**A search among crystals that contain oxygen for a given band gap**

The question here is which of 12 crystals that contain oxygen has a band gap of 3.5 eV, within 0.2 eV. The band gap is calculated one candidate at a time with r2SCAN in the unnamed code. Previous calculations have established the formation energy of each candidate. These values are collected here.

| candidate | formation energy (eV/atom) |
|---|---|
| Ti2Pb2O5 (P4/mmm) | -2.24 |
| TiAlBi2O6 (R-3) | -2.19 |
| Sc4SeS2O3 (C2) | -2.72 |
| Lu3ScAl2Ga2O12 (R3) | -3.23 |
| ScInW2O8 (P-3m1) | -2.46 |
| Mg2ZnCdO4 (Amm2) | -2.08 |
| TiAlBi2O6 (P4/mmm) | -2.13 |
| Mg2ZnO3 (Immm) | -2.50 |
| Sr2NiTeO6 (Immm) | -1.92 |
| LiTaO3 (R-3c) | -2.93 |
| BaSrO4 (Cmmm) | -2.06 |
| AlBO3 (R-3c) | -2.96 |

Since earlier results for crystals that contain oxygen show that a higher formation energy mostly goes with a smaller band gap, the formation energy serves as a guide in this search.

A first calculation, for Sr2NiTeO6, yields 1.6 eV. This is too low, so a crystal with a lower formation energy is next: TiAlBi2O6 (R-3), whose formation energy is -2.19 eV/atom. It gives 0.0 eV. The result for TiAlBi2O6 (R-3) moved away from the target, against the rule of thumb. The formation energy is evidently not all that counts, and the search continues. To bring the value up, we go to a lower formation energy. The candidate AlBO3, at -2.96 eV/atom, gives 6.9 eV. A straight line through the last two results places the target at a formation energy of about -2.58 eV/atom. The closest remaining candidate is Mg2ZnO3 (-2.50 eV/atom), which gives 3.6 eV. The search is complete after four runs, with this crystal as the result.